For Al2O3 (R-3c), the share of Al replaced by In is sought that brings the density to 6.721 g/cm³, within 0.200 g/cm³, using PBEsol calculations in VASP. Calculations are available only at 0, 25, 50, 75 and 100 %.

The first run, at 50 %, gives 6.172 g/cm³.

One run cannot show the direction for a value below the target. A run at 0 % is added and gives 3.954 g/cm³.

The change went the wrong way, so the next run is at 100 %, on the opposite side, yielding 7.209 g/cm³.

A straight line through the last two runs reaches the target at about 85 %. The nearest available setting, 75 %, gives 6.710 g/cm³.

This matches the target within the tolerance. The search ends here, after four runs.